## Effective electron mass among crystals that contain yttrium

Which of 12 crystals that contain yttrium has an effective electron mass of 0.28 mₑ, within a tolerance of 0.02 mₑ? To answer this, the effective electron mass is computed for each candidate in turn with LDA in Quantum ESPRESSO.

The table below lists the band gap of every candidate, taken from earlier calculations.

| candidate | structure | band gap (eV) |
|---|---|---|
| YGaN2 | R-3m | 1.40 |
| YGaBiN3 | P3m1 | 0.50 |
| YAlO3 | cubic perovskite | 2.83 |
| YScInN3 | P3m1 | 1.07 |
| YSc2InO6 | R3 | 3.76 |
| Y2AsN | P3m1 | 1.10 |
| YCuS2O8 | Amm2 | 2.15 |
| KYS2 | R-3m | 2.01 |
| Y2Sc6AlInN10 | P1 | 0.39 |
| LaYSc2O6 | Cm | 3.20 |
| YGa2InN4 | P-42m | 0.99 |
| YAlN2 | P3m1 | 1.88 |

For crystals that contain yttrium, the band gap and the effective electron mass have been found to rise together in most cases, which informs the selection of the next candidate.

1. The initial candidate, YSc2InO6, gives a value of 0.52 mₑ.
2. The value lies above the target. The next candidate is therefore YAlO3, with a smaller band gap of 2.83 eV, and its calculation yields 0.44 mₑ.
3. A linear estimate from the last two results puts the target near a band gap of 0.97 eV. Of the candidates still available, YGa2InN4, at 0.99 eV, is closest, and its calculation yields 0.18 mₑ.
4. The last two results, taken along a straight line, suggest a band gap near 1.70 eV. Among those not yet calculated, YAlN2 comes closest at 1.88 eV. Its result is 0.26 mₑ.

Accordingly, this is the crystal sought, and no further candidates need to be examined.